Runs with PBEsol in the unnamed code are to find the biaxial strain in the (11-20) plane at which the density of Si2C3 (R3m) is 3.21 g/cm³, within 0.01 g/cm³. Choice of setting is restricted to -3, -2, -1 and 0 %.

Beginning at 0 %: 3.16 g/cm³.

Because stretching a crystal usually lowers its density and the current value is too low, -1 % is tried next. It gives 3.21 g/cm³. This lies within tolerance. No further runs are needed.